We calculate the lattice parameter c of AuPdSn8 (C222) with PET-MAD-S 1.6 in UPET 0.3.1 at several values of the pressure until it equals 6.49 Å within 0.01 Å. The search is restricted to the settings 0, 2, 4 and 8 GPa.

At 8 GPa: 6.27 Å. So far the value is too low, and pressure usually shortens the lattice parameters. This points to 4 GPa, giving 6.36 Å. Drawing a straight line through the last two results gives roughly -1.8 GPa. The closest setting, 0 GPa, yields 6.49 Å. The result is close enough to 6.49 Å, so the search is complete after three runs.